Calculations with PBEsol in Quantum ESPRESSO are used to find the biaxial strain in the (0001) plane at which the shear modulus of ZnGeN2 (R-3m) equals 118.38 GPa to within 2.00 GPa. Runs can only be made at the following settings: -2.4, -1.2, 0, +1.2 and +2.4 %.

Run 1 at 0 %: 101.65 GPa. Since the value is too low and one run does not show the trend, the next run is at +1.2 %. Result: 92.20 GPa. Fitting a straight line to the last two results puts the target near -2.1 %. A run at -2.4 %, the nearest available setting, yields 119.04 GPa. This agrees with the target within tolerance, which ends the search.